A lattice parameter a of 3.897 Å, within 0.080 Å, is sought among 10 crystals with the cubic perovskite structure, calculating the candidates one by one with r2SCAN in the unnamed plane-wave code. For all candidates, the mean atomic mass is known in advance:

| candidate | mean atomic mass (u) |
|---|---|
| KTaO3 | 53.6 |
| CsPbI3 | 144.2 |
| CsPbCl3 | 89.3 |
| NaNbO3 | 32.8 |
| BaTiO3 | 46.6 |
| BaLiF3 | 40.3 |
| KZnF3 | 32.3 |
| CsPbBr3 | 116.0 |
| KVF3 | 29.4 |
| BaZrO3 | 55.3 |

Among crystals with the cubic perovskite structure, a higher mean atomic mass has mostly come with a larger lattice parameter a in earlier results, which guides the selection.

First, BaZrO3 is calculated, giving 4.205 Å. Since the result lies above the target, the next candidate should have a lower mean atomic mass. The choice is BaLiF3 (40.3 u), giving 3.981 Å. A straight line through the two latest results suggests a mean atomic mass near 34.7 u. The remaining crystal closest to it is NaNbO3 (32.8 u), with a result of 3.948 Å. The crystal sought is thus found, its value meeting the target of 3.897 Å within the tolerance.